Goal: find the pressure at which ZnGa4CdO8 (F-43m) has a band gap of 2.205 eV within 0.010 eV, using LDA calculations in GPAW 26.7.0. Before the calculations, each structure was relaxed with PBEsol. Runs are possible only at 0, 2.5, 5, 7.5 and 10 GPa.

Starting at 0 GPa yields 1.976 eV. A first run at the outermost setting fell short, giving a value that was too low. Settings on the opposite side are all that remain. At 5 GPa, the result is 2.133 eV. A straight line through the last two runs reaches the target at about 7.3 GPa. The nearest available setting, 7.5 GPa, gives 2.205 eV. The target of 2.205 eV is met within the tolerance, and the search is complete after three runs.